The aim is to find, among 12 crystals that contain copper, a crystal whose product of resistivity and mean free path equals 7.42 ×10⁻¹⁶ Ω m² to within 0.20 ×10⁻¹⁶ Ω m². Candidates are evaluated successively by PBEsol calculations with VASP. The following table gives the volume per atom of the candidates, taken from previous calculations.

| candidate | structure | volume per atom (Å³) |
|---|---|---|
| CuRu3 | P-6m2 | 13.05 |
| SrCu5 | P6/mmm | 15.39 |
| InCu2Au | P3m1 | 15.73 |
| Cu2Rh | Immm | 12.24 |
| Al2CuAg | P4/mmm | 14.69 |
| CuIr | P-3m1 | 13.05 |
| InCuAu2 | I4/mmm | 16.58 |
| CoNi2Cu | P-6m2 | 10.62 |
| CoCuRu2 | Pmm2 | 12.25 |
| Al2NiCu2 | R3m | 12.54 |
| InCuAu2 | P3m1 | 16.99 |
| Al2CoCu | R3m | 12.99 |

For crystals that contain copper, prior data suggest that the volume per atom and the product of resistivity and mean free path rise together: a larger volume per atom mostly coincides with a larger product of resistivity and mean free path. This relation is used to guide the search.

Calculation of the product of resistivity and mean free path of InCu2Au, the first candidate, gives 11.70 ×10⁻¹⁶ Ω m². This result is too high, so a crystal with a smaller volume per atom is chosen next: Cu2Rh, with a volume per atom of 12.24 Å³. It gives 7.33 ×10⁻¹⁶ Ω m². This crystal is therefore the one sought, and the search ends after two runs.